This section determines the share of S replaced by Se at which the maximum zone-centre vibration frequency of ScS (rock salt) reaches 288.07 cm⁻¹, within 5.00 cm⁻¹. The answer is obtained from PET-OMAD-S calculations in UPET. The available runs are restricted to the settings 0, 25, 50, 75 and 100 %.

The initial run is made at 100 % and gives 249.47 cm⁻¹. Because the initial run was made at the extreme setting and its value was too low, the search could continue in one direction only. At 50 % the value is 291.47 cm⁻¹. This lies within the tolerance, and the search is complete after two runs.